## Finding the thickness of a film with (101) faces that gives Zr2Au (I4/mmm) a chosen density of states near the Fermi level

For Zr2Au (I4/mmm), the question is which thickness of a film with (101) faces brings the density of states near the Fermi level to 0.72 states/eV per atom within 0.02 states/eV per atom. Calculations with PBEsol in VASP were used to find out. In practice, runs were possible at the following settings and no others: 6.3, 9.4, 12.6 and 15.7 Å.

At 9.4 Å, the first calculation gives 0.85 states/eV per atom.

Since this is too high and a single run gives no direction, a second run followed at 15.7 Å, giving 0.72 states/eV per atom. This is within the tolerance, so the search ended here.